## Biaxial strain in the (0001) plane needed for a chosen density in Li4Fe3NiO8 (R-3m)

At what biaxial strain in the (0001) plane does the density of Li4Fe3NiO8 (R-3m) reach 5.122 g/cm³, within 0.010 g/cm³? Calculations with PBEsol in SIESTA were used to find out. Calculations are available only at the following settings: -3.6, -2.4, -1.2 and 0 %.

The search begins at 0 %, which gives 4.878 g/cm³. The value so far is too low. Since stretching a crystal usually lowers its density, the next setting to try is −1.2 %, which gives 4.954 g/cm³. A straight line through the last two runs reaches the target at about −3.9 %. The nearest available setting is −3.6 %, which gives 5.116 g/cm³. That meets the target within the tolerance, which ends the search after three runs.